# Adjusting pressure to reach a target density for CdSnSe2 (P-6m2)

Goal: a density of 5.6 g/cm³ for CdSnSe2 (P-6m2), within 0.1 g/cm³, by adjusting the pressure. All runs use r2SCAN+rVV10 in the unnamed code. Only the following settings can be used for a run: 0, 1.5, 3 and 6 GPa.

The run at 1.5 GPa comes first and gives 5.1 g/cm³.
So far the result has been too low. Pressure raises the density, which is why I chose 6 GPa for the next run. The result was 6.0 g/cm³.
From the last two runs, a linear estimate gives roughly 4.0 GPa. I use 3 GPa, as close as the settings allow, and get 5.4 g/cm³.
Neither 3 GPa nor 6 GPa is close enough, although the target of 5.6 g/cm³ lies between their results and no setting sits between them. The better of the two is 3 GPa at 5.4 g/cm³. Drawing a straight line between the two results, I estimate about 4.0 GPa.